The task is to find, among 14 films that contain antimony, one with an ionisation energy of 4.50 eV, within 0.04 eV. Candidates are calculated one by one with PBE in Quantum ESPRESSO 7.5. Below is the band gap for each candidate, taken from earlier calculations.

```
candidate             crystal structure                     film  band gap (eV)
Ga4SbAs2P(010)                       Cm                    8.2 Å          1.019
Al5Ga5In5Sb6As9(010)                  –  10 Å, Sb at the surface          0.285
Ga3SbAsP(11-20)                    P3m1                    4.1 Å          1.435
Ga4SbAsP2(11-20)                      –   8 Å, As at the surface          1.248
Ga2InSb2P(11-20)                   P3m1                    6.5 Å          0.455
CdSiSbN(11-20)                     P3m1                    5.9 Å          0.811
AlGa2SbAs2(11-20)                  P3m1                    8.4 Å          0.952
Ga2BiSb(11-20)                      R3m                    4.5 Å          0.764
Al3GaSb2P2(11-20)                   R3m                    4.2 Å          1.724
InSbTe3(010)                         Cc                   16.3 Å          0.670
In3Sb2P(11-20)                     P3m1                    9.1 Å          0.785
LiZnSb(10-10)                    P6_3mc                    7.7 Å          0.258
ZnSb(001)                          Pbca                   12.3 Å          0.288
Al4SbAs3(010)                        Cm                    4.1 Å          1.776
```

Earlier data on films that contain antimony help here. Those with a larger band gap tend to have a higher ionisation energy. So the band gap points to the next candidate.

Ga4SbAsP2(11-20) is calculated first. It gives 5.16 eV.

Since the result is too high, the next candidate has a smaller band gap. This is Ga2InSb2P(11-20), with 0.455 eV. Its result: 4.91 eV.

Too high. Next comes a crystal with a smaller band gap, LiZnSb(10-10) (0.258 eV). Result: 4.03 eV.

A straight line through the last two results puts the target at a band gap of about 0.363 eV. Of the candidates left, ZnSb(001) comes nearest, at 0.288 eV. It gives 4.49 eV.

That is close enough to 4.50 eV. This crystal is the answer.